Aim of this series: the pressure giving LaScO3 (P3m1) a minimum direct gap of 3.88 eV within 0.01 eV, found from runs with revPBE in PySCF. The calculations started from structures already relaxed with r2SCAN. Only the settings 0, 2, 4 and 8 GPa were available for runs.

Run 1 was made at 0 GPa and gave 3.75 eV. The first run had used a setting at one end of the range, and its result was too low. Only settings on one side were left, so 4 GPa came next. It gave 3.88 eV. That met the target within the tolerance. The search was closed after two runs.